Among 9 sheets that contain oxygen, one with a work function of 6.635 eV (tolerance 0.100 eV) is sought. The work function is calculated candidate by candidate using rev-vdW-DF2 in VASP.

The candidates and their mean nearest-neighbour distance, taken from earlier calculations, are shown below.

```
candidate                     form  mean nearest-neighbour distance (Å)
In2O       turned 180°, In over In                                 2.43
VClO                      2 layers                                 2.08
CuSn2O3                   2 layers                                 2.15
NbFeSe2O2                 2 layers                                 2.14
IrO2         turned 180°, O over O                                 2.03
CuO2                      2 layers                                 1.93
TaMoO4                single layer                                 2.05
TiBrO                 single layer                                 2.21
FeClO                     2 layers                                 2.05
```

Earlier results for sheets that contain oxygen show that those with a larger mean nearest-neighbour distance mostly have a smaller work function, which guides the choice of candidate. CuSn2O3 is tried first and gives 4.434 eV. Too low, so IrO2 is chosen next for its smaller mean nearest-neighbour distance of 2.03 Å. Its result is 6.700 eV. With this result the crystal sought has been found, and the search ends.